Goal: the biaxial strain in the (110) plane at which BaTe (rock salt) has a lattice thermal conductivity at 300 K of 5.3 W/(m K), within 0.2 W/(m K). Calculations with PBEsol in Quantum ESPRESSO 7.5. The settings are limited to -1.5, 0, +1.5 and +3 %.

At 0 % the result is 8.0 W/(m K). The value is above target. One run does not show which way to go, so +1.5 % is tried next, giving 6.7 W/(m K). A straight line through the last two results points to about +3.1 %. +3 % is the nearest setting and gives 5.4 W/(m K). This lies within tolerance. No further runs are needed.